### Determination of the pressure at which HfSn3F10 (Pmmm) attains a specified density

Which pressure gives HfSn3F10 (Pmmm) a density of 6.999 g/cm³, to a tolerance of 0.040 g/cm³? Runs with PET-OMAD-S in UPET settle the question. Only the settings 0, 3, 6, 9 and 12 GPa may be used for the runs.

The first calculation, at 3 GPa, yields 6.658 g/cm³. It is known that pressure raises the density. With the current value too low, the appropriate next setting is therefore 6 GPa, giving 6.851 g/cm³. Linear estimation from the last two runs suggests 8.3 GPa. Taking the nearest available setting, 9 GPa, one obtains 7.024 g/cm³. The result meets the target within the tolerance, and the search stops here, after three runs.